## The net spin moment per atom as a search criterion across crystals of three elements

We look among 12 crystals of three elements for one with a net spin moment per atom of 0.53 μB, within 0.04 μB. The net spin moment per atom is calculated for one candidate at a time, with r2SCAN in VASP.

The density of states near the Fermi level of the candidates, from earlier calculations, is listed below.

```json
[
  {"candidate": "CoPd3Ge2", "structure": "Amm2", "DOS within 0.2 eV of the Fermi level (states/eV per atom)": 0.531},
  {"candidate": "MnFePd6", "structure": "P4/mmm", "DOS within 0.2 eV of the Fermi level (states/eV per atom)": 0.613},
  {"candidate": "Sr2VO4", "structure": "I4/mmm", "DOS within 0.2 eV of the Fermi level (states/eV per atom)": 0.280},
  {"candidate": "VRh2Sn", "structure": "I4/mmm", "DOS within 0.2 eV of the Fermi level (states/eV per atom)": 0.689},
  {"candidate": "CoAu2Sn", "structure": "Heusler", "DOS within 0.2 eV of the Fermi level (states/eV per atom)": 0.501},
  {"candidate": "CuSnO3", "structure": "R-3", "DOS within 0.2 eV of the Fermi level (states/eV per atom)": 0.600},
  {"candidate": "GaFe6Si", "structure": "R-3m", "DOS within 0.2 eV of the Fermi level (states/eV per atom)": 0.783},
  {"candidate": "VSi3C4", "structure": "P3m1", "DOS within 0.2 eV of the Fermi level (states/eV per atom)": 0.167},
  {"candidate": "CsTiF3", "structure": "cubic perovskite", "DOS within 0.2 eV of the Fermi level (states/eV per atom)": 0.750},
  {"candidate": "Ti2CrN3", "structure": "P-3m1", "DOS within 0.2 eV of the Fermi level (states/eV per atom)": 0.376},
  {"candidate": "Zn4CuO5", "structure": "I-4m2", "DOS within 0.2 eV of the Fermi level (states/eV per atom)": 0.215},
  {"candidate": "VCdO3", "structure": "I4/mcm", "DOS within 0.2 eV of the Fermi level (states/eV per atom)": 0.346}
]
```

This trend holds for crystals of three elements in earlier results: a higher density of states near the Fermi level mostly means a larger net spin moment per atom. It guides the next choice. The first candidate is VCdO3. Its net spin moment per atom comes out at 0.20 μB. Since the value is too low, we try CoAu2Sn. Its density of states near the Fermi level of 0.501 states/eV per atom is higher. The result is 0.52 μB. It meets the target within the tolerance. The search ends after two runs.